**Screening crystals that contain magnesium for a target formation energy**

Which of the 9 crystals that contain magnesium reaches a formation energy of −0.9946 eV/atom, within 0.0500 eV/atom? We answer this by calculating candidates one at a time with r2SCAN in VASP 6.6.1.

Below are the values of mean nearest-neighbour distance for all candidates, as obtained in earlier calculations.

```
candidate    structure  mean nearest-neighbour distance (Å)
Mg2ZnSnO4         Cmmm                               2.1856
MgCd4S5            I-4                               2.4968
Mg4CdSe2S3         R3m                               2.4866
Mg2AlGa3O8        R-3m                               1.9485
Mg5HgSe2S4        P3m1                               2.4757
Mg8SiGe3         Pm-3m                               2.7483
Mg3SiS            Imma                               2.5385
MgZnHgS3          P3m1                               2.4090
Ca2Mg4Bi3Sb       P3m1                               2.9790
```

Earlier results for crystals that contain magnesium show that those with a larger mean nearest-neighbour distance mostly have a higher formation energy. We use this to guide the choice of candidates. The search begins with Mg5HgSe2S4, with a formation energy of −1.3522 eV/atom. This falls short of the target. A candidate with a larger mean nearest-neighbour distance is needed, and Mg3SiS, with a mean nearest-neighbour distance of 2.5385 Å, gives −0.5447 eV/atom. The last two results define a straight line that reaches the target at a mean nearest-neighbour distance of about 2.5035 Å. Among those left, MgCd4S5 is closest (2.4968 Å), and its result is −0.9670 eV/atom. This is within the tolerance, so this crystal is the one sought.